**Screening of films with (100) faces that contain palladium for a prescribed net spin moment per atom**

The question is which of 9 films with (100) faces that contain palladium has a net spin moment per atom equal to 0.490 μB to within 0.050 μB. Candidates are calculated one after another with PBEsol, using Quantum ESPRESSO. For each candidate, the mean nearest-neighbour distance from earlier calculations is as follows.

| candidate | crystal structure | film | mean nearest-neighbour distance (Å) |
|---|---|---|---|
| Ni3PdPt(100) | – | 7 Å, Pt at the surface | 2.487 |
| InNi3Pd(100) | – | 7 Å, In at the surface | 2.515 |
| VPd3(100) | I4/mmm | 7.6 Å | 2.578 |
| CoAu3Pd(100) | – | 8 Å, Co at the surface | 2.639 |
| Co6Pd(100) | C2/m | 3.9 Å | 2.325 |
| Ni3Pd2(100) | – | 7 Å, Pd at the surface | 2.481 |
| Ni3AuPd(100) | – | 7 Å, Au at the surface | 2.490 |
| SrFePdGe2(100) | I-4m2 | 8.5 Å | 2.542 |
| Co3Pd(100) | Imm2 | 5.1 Å | 2.384 |

Selection rule, valid for films with (100) faces that contain palladium: a larger mean nearest-neighbour distance mostly indicates a smaller net spin moment per atom, according to earlier results.

1. Starting with InNi3Pd(100), the calculation yields a net spin moment per atom of 0.360 μB.
2. The value is too low. Ni3AuPd(100), with its smaller mean nearest-neighbour distance of 2.490 Å, is calculated next and yields 0.499 μB.

Ni3AuPd(100) meets the target with 0.499 μB. The search required two runs.